I want to know at which biaxial strain in the (100) plane the mean nearest-neighbour distance of Cd3Te2Se (C222) reaches 2.771 Å, within 0.002 Å. I answer this with MACE-MPA-0 calculations in MACE 0.3.16. The available runs cover -4.5, -3, -1.5 and 0 % and nothing in between.

At 0 % the result is 2.818 Å. With the value too high, I used what is known from physics: stretching a crystal usually moves its atoms apart. That pointed me to -1.5 %, and the run gave 2.800 Å. A linear estimate gives about -3.9 %. The nearest available setting is -4.5 %, and there the value is 2.772 Å. This result meets the target within the tolerance, and three runs were enough.